**Search for a given ionisation energy among films with (11-20) faces**

For 13 films with (11-20) faces, the ionisation energy is calculated successively with r2SCAN+rVV10 in VASP until one is found with a value of 5.70 eV, within 0.08 eV. Prior to these calculations, the structures were relaxed with PBE. The band gaps of the candidates are known from previous calculations and are given below.

```json
[
  {"candidate": "MgZnTe2(11-20)", "crystal structure": "P3m1", "film": "4.5 Å", "band gap (eV)": 3.2},
  {"candidate": "Zr2Rh2BiSb(11-20)", "crystal structure": "R3m", "film": "9.0 Å", "band gap (eV)": 0.3},
  {"candidate": "Mg2BeCd2Te5(11-20)", "crystal structure": "R3m", "film": "6.8 Å", "band gap (eV)": 2.2},
  {"candidate": "MgZnO2(11-20)", "crystal structure": "P3m1", "film": "9.9 Å", "band gap (eV)": 2.5},
  {"candidate": "Al3GaSb3As(11-20)", "crystal structure": "R3m", "film": "4.3 Å", "band gap (eV)": 1.7},
  {"candidate": "MgZrN2(11-20)", "crystal structure": "R-3m", "film": "9.7 Å", "band gap (eV)": 1.7},
  {"candidate": "GaAlSb2(11-20)", "crystal structure": "P3m1", "film": "6.6 Å", "band gap (eV)": 0.6},
  {"candidate": "AlGa2N3(11-20)", "crystal structure": "P3m1", "film": "6.4 Å", "band gap (eV)": 2.1},
  {"candidate": "GaP(11-20)", "crystal structure": "–", "film": "8 Å, P at the surface", "band gap (eV)": 2.0},
  {"candidate": "GaAlN2(11-20)", "crystal structure": "P3m1", "film": "9.5 Å", "band gap (eV)": 2.6},
  {"candidate": "Ca3Se2S(11-20)", "crystal structure": "P-6m2", "film": "10.2 Å", "band gap (eV)": 2.5},
  {"candidate": "Pb2SeS(11-20)", "crystal structure": "R-3m", "film": "8.6 Å", "band gap (eV)": 1.5},
  {"candidate": "Zn4TeSe2S(11-20)", "crystal structure": "P3m1", "film": "10.2 Å", "band gap (eV)": 2.0}
]
```

The choice of candidates rests on earlier findings for films with (11-20) faces, according to which their band gaps and ionisation energies mostly increase together.

The initial candidate, GaAlN2(11-20), gives a value of 6.07 eV.

Since the value exceeds the target, the search turns to a crystal with a smaller band gap, namely Mg2BeCd2Te5(11-20) (2.2 eV). The result is 5.75 eV.

The value lies within the tolerance of the target, and the crystal sought has been identified after two runs.